**Finding a crystal with a given density among crystals that contain iridium**

We have 13 crystals that contain iridium. We want one with a density of 11.504 g/cm³, give or take 0.300 g/cm³. Each candidate is calculated separately with PBEsol in VASP. One thing is known in advance: the mean atomic mass. This table gives it for each candidate.

| candidate | mean atomic mass (u) |
|---|---|
| IrPb (CsCl type) | 199.7 |
| Li2IrOsO6 (R3) | 49.2 |
| Ga6CuIr (P-6m2) | 84.3 |
| NiPdPt2Ir4Si8 (Cm) | 96.8 |
| Ti3Ir2W3 (Pmm2) | 134.9 |
| HfTi2IrSi4 (Pm) | 72.3 |
| Al8Cu3Ir (C2) | 49.9 |
| FePd2Ir (Heusler) | 115.2 |
| Pd2Ir3RuSi3 (Amm2) | 108.3 |
| TaVIr2O8 (Cmm2) | 62.0 |
| MnIr (C2/m) | 123.6 |
| PtIrGe (half-Heusler) | 153.3 |
| La2AuIrSi2 (Imm2) | 120.5 |

Earlier results for crystals that contain iridium show a trend. Those with a higher mean atomic mass mostly have a higher density. We use this to guide the choice. First up is Ti3Ir2W3, which gives 14.766 g/cm³. Too high. We move to NiPdPt2Ir4Si8, whose mean atomic mass is lower at 96.8 u. That gives 11.370 g/cm³. This meets 11.504 g/cm³ within the tolerance. So the search has found its crystal.